## A wanted minimum direct gap for ZnS (zinc blende) by adjusting the pressure

Calculations with G0W0@PBE in VASP are used to find the pressure at which the minimum direct gap of ZnS (zinc blende) equals 3.54 eV within 0.01 eV. The structures used here had earlier been relaxed with PBEsol. Runs are restricted to 0, 1.5, 3 and 4.5 GPa, and the search is confined to these settings.

A first run at 0 GPa yields 3.37 eV.

Since the first run already used an end setting and fell short, the remaining candidates all lie on one side of it. Of these, 3 GPa was tried next and gave 3.54 eV. Since the result is within the tolerance, the search ends.